We determine, with r2SCAN in VASP, the biaxial strain in the (0001) plane at which AlGa5N6 (R3) attains a volume per atom of 10.858 Å³ to within 0.020 Å³. The accessible settings are restricted to -2.4, -1.6, -0.8 and 0 %.

The run at 0 % returns 11.256 Å³. The current value is too high, and stretching a crystal usually gives it more volume. The search therefore moves to −1.6 %, with 10.983 Å³. The last two results, joined by a straight line, meet the target near −2.33 %. At −2.4 %, the closest available setting, the value is 10.846 Å³. This satisfies the tolerance, and the search is complete after three runs.